**A worked search: band gap across crystals with the zinc-blende structure**

We have 10 crystals with the zinc-blende structure and want one whose band gap is 0.26 eV, give or take 0.06 eV. The band gap is calculated with Quantum ESPRESSO at the WC level, one crystal at a time. A separate method, PBE, was used to relax the crystal structures before these calculations were run. We can make use of the mean atomic mass, which is known for every candidate and given in this table.

```
candidate  mean atomic mass (u)
InP                        72.9
SiC                        20.0
InN                        64.4
TiGe                       60.2
TaGe                      126.8
BP                         20.9
AlP                        29.0
GaN                        41.9
BiSb                      165.4
GeSn                       95.7
```

For crystals with the zinc-blende structure, earlier results suggest that the band gap is mostly smaller where the mean atomic mass is higher. This is our guide in choosing the next candidate.

The first candidate is GaN. Its band gap comes out as 1.44 eV. We are above the target, so we go to TaGe, whose mean atomic mass is higher at 126.8 u. This gives 0.00 eV. Fitting a straight line to the last two results, we expect the target near a mean atomic mass of 111.5 u. We try GeSn, the nearest remaining candidate at 95.7 u, and get 0.00 eV. The result is below the target, so the next candidate should have a lower mean atomic mass. We choose InP, with 72.9 u, and get 0.29 eV. The result is near enough to 0.26 eV, and this crystal is the one we wanted.